The question here is which of 13 crystals of space group Cm has a density of 6.483 g/cm³, within 0.200 g/cm³. We calculate the density for one candidate at a time, using SevenNet-l3i5 in SevenNet.

We start from the known mean atomic mass of each candidate, listed here.

```
candidate,mean atomic mass (u)
In8AsN7,68.22
Zn4CdTe5,101.19
NbWSi2Ge2,79.70
AlGa2InSb2AsP,78.83
Ga4In2As5P,76.18
Ga6PN5,43.28
Si7Ge3,41.45
HfSi5Ge6,62.89
NbVW2,127.88
Hg4TeSeS2,134.13
Al3BiO6,38.59
AlGa5AsN5,43.38
SiGe,50.36
```

Earlier results suggest a useful rule for crystals of space group Cm: those with a higher mean atomic mass mostly have a higher density. The search followed this rule.

1. First we calculate NbVW2 and obtain 13.318 g/cm³.
2. Since the value is too high, the next choice is AlGa5AsN5, with a lower mean atomic mass of 43.38 u. Its result is 5.490 g/cm³.
3. A straight-line estimate through the latest two results gives a mean atomic mass of about 54.10 u. Of the candidates not yet calculated, SiGe lies nearest, at 50.36 u, and yields 3.807 g/cm³.
4. Here the result for SiGe went against the trend in mean atomic mass, moving away from the target. We take this into account and continue. To bring the value up, we take NbWSi2Ge2, which has a higher mean atomic mass (79.70 u). This gives 8.902 g/cm³.
5. A linear estimate from the last two results gives a mean atomic mass of about 65.77 u. The closest remaining candidate is In8AsN7, at 68.22 u. It gives 6.502 g/cm³.

This is within the tolerance of the target value, so this crystal is the one we wanted and no further candidates need to be checked.